**Biaxial strain in the (001) plane as a control on the band gap of MgZnO2 (Cm)**

The question here concerns MgZnO2 (Cm): for what biaxial strain in the (001) plane is its band gap equal to 1.949 eV, within 0.006 eV? I address it with PBEsol, as implemented in Quantum ESPRESSO. Calculations are available only at the following settings: -3, -1.5, 0, +1.5 and +3 %.

At 0 %, the starting point, the result is 1.895 eV.

The result falls short of the target. To learn which way to proceed, I ran a second calculation at −3 %, with the result 1.947 eV.

With this result inside the tolerance, no further runs are needed. The search took two runs.